The aim was a lattice parameter c of 12.526 Å for CoCuAu (P3m1), within 0.010 Å, by adjusting the pressure. All runs were PBEsol calculations in SIESTA. The calculations can only be run at 0, 2.5, 5, 7.5 and 10 GPa.

A first calculation at 0 GPa came out at 12.719 Å. So far the value had come out too high. As pressure usually shortens the lattice parameters, the sensible next step was 2.5 GPa, and that run gave 12.654 Å. A straight line through the last two runs reaches the target at about 7.4 GPa. The nearest available setting is 7.5 GPa, which gave 12.526 Å. That falls within the tolerance, so no further runs were needed.